Which of 11 crystals of space group P4/mmm that contain nitrogen has a Fermi velocity of 9.18 ×10⁵ m/s, within 0.20 ×10⁵ m/s? The Fermi velocity is calculated with PBE in CP2K, one candidate at a time. Structural relaxation preceded the calculations and was done with PBEsol.

The mean atomic mass of each candidate is known beforehand. The values are:

| candidate | mean atomic mass (u) |
|---|---|
| HfNbCN | 74.35 |
| TiCrN2 | 31.97 |
| HfCrN2 | 64.62 |
| NbVN2 | 42.97 |
| ZrTiN2 | 41.78 |
| ZrNbCN | 52.54 |
| ZrHfCN | 73.93 |
| Hf2CN | 95.75 |
| HfTaCN | 96.36 |
| ZrVN2 | 42.55 |
| HfTiCN | 63.09 |

Among crystals of space group P4/mmm that contain nitrogen, earlier results show a common trend: the higher the mean atomic mass, the higher the Fermi velocity, in most cases. This trend directs the search. First, HfTiCN is calculated, with a Fermi velocity of 6.88 ×10⁵ m/s. The value is too low. Moving to a higher mean atomic mass, we calculate Hf2CN, whose mean atomic mass is 95.75 u, and obtain 9.28 ×10⁵ m/s. With a result this close to 9.18 ×10⁵ m/s, this crystal is the one looked for, and the search is complete.